**Picking one crystal from crystals of space group Cm that contain selenium by its formation energy**

Among 12 crystals of space group Cm that contain selenium, one with a formation energy of -0.2801 eV/atom, within 0.0500 eV/atom, is sought. Each candidate gets its own r2SCAN calculation in GPAW.

From earlier calculations, mean nearest-neighbour distance for each candidate is as follows.

```
candidate   mean nearest-neighbour distance (Å)
Sn2Sb2Se5                                 2.731
Cd2SeS                                    2.573
Na4Se5S                                   2.592
Zn5SeS4                                   2.337
Ge2SnTe2Se                                2.741
TiCu4GeSe6                                2.391
Tl3AsSe2S                                 2.645
Zr2Hf2SeS7                                2.562
Ti5Se3S                                   2.535
KPH2SeO3                                  1.523
Cd6Te4SeS                                 2.692
CaMg2CdSe4                                2.616
```

The choice follows earlier results for crystals of space group Cm that contain selenium: those with a larger mean nearest-neighbour distance mostly have a higher formation energy as well.

1. Starting with Na4Se5S: -0.7724 eV/atom.
2. Since the value is too low, Ge2SnTe2Se is tried next for its larger mean nearest-neighbour distance of 2.741 Å. It gives -0.1479 eV/atom.
3. Linear estimate from the last two results: a mean nearest-neighbour distance of about 2.709 Å. Next is Cd6Te4SeS (2.692 Å), the closest left, with -0.6140 eV/atom.
4. To raise the result, the next crystal has a larger mean nearest-neighbour distance: Sn2Sb2Se5, at 2.731 Å. Its calculation gives -0.2978 eV/atom.

Sn2Sb2Se5 meets the target with -0.2978 eV/atom, after four runs.